# Search over biaxial strain in the (001) plane for a set density of ZrO2 (P4_2/mnm)

ZrO2 (P4_2/mnm): which biaxial strain in the (001) plane gives a density of 5.432 g/cm³, to within 0.010 g/cm³? Calculations with PBEsol in VASP should answer this. Calculations are limited to the settings -2.25, -1.5, -0.75 and 0 %.

At 0 % the result is 5.356 g/cm³.

−1.5 % next, because the value is too low and stretching a crystal usually lowers its density. Result: 5.464 g/cm³.

From a linear estimate the target lies at about −1.06 %. The run at −0.75 %, as near as is available, gives 5.410 g/cm³.

Between −1.5 % and −0.75 % there is no further setting, and the target of 5.432 g/cm³ sits between them. Neither result is within tolerance. Nearest: −0.75 %, giving 5.410 g/cm³. Interpolating linearly gives about −1.06 %.